Among crystals that contain phosphorus: which crystal has the transverse speed of sound we need

Which of 11 crystals that contain phosphorus has a transverse speed of sound of 5.54 km/s, within 0.10 km/s? We calculate the transverse speed of sound with PBE+D3 in SIESTA, one candidate at a time.

From earlier calculations, each candidate has a known volume per atom. The table collects them.

```
candidate    structure  volume per atom (Å³)
Al3As2P           Imm2                  22.5
Li4PH           I4_1/a                  13.6
Ga2AsP           P-4m2                  22.2
GaP        zinc blende                  20.8
Ga4AsP3          P-43m                  21.5
AlGaSbP           P3m1                  25.0
GaInP2           P-4m2                  23.5
B2PN              Amm2                  10.7
B2PN                Cm                   9.8
Ga3SbP2          I-4m2                  23.5
K4ZnAsP            R3m                  35.1
```

Earlier results for crystals that contain phosphorus show that those with a larger volume per atom mostly have a lower transverse speed of sound. We use this to guide the choice.

1. We start with GaInP2. The result is 2.97 km/s.
2. That is too low. So next we pick a crystal with a smaller volume per atom: B2PN (Cm), at 9.8 Å³. It gives 6.24 km/s.
3. Using a straight line through the last two results, we aim for a volume per atom near 12.7 Å³. The best match left is Li4PH, at 13.6 Å³. It gives 3.58 km/s.
4. From the last two results, a straight line points to a volume per atom of roughly 10.8 Å³. We take B2PN (Amm2), with 10.7 Å³, as the closest. It gives 5.49 km/s.

So the search ends here, after four runs. This is the crystal we wanted.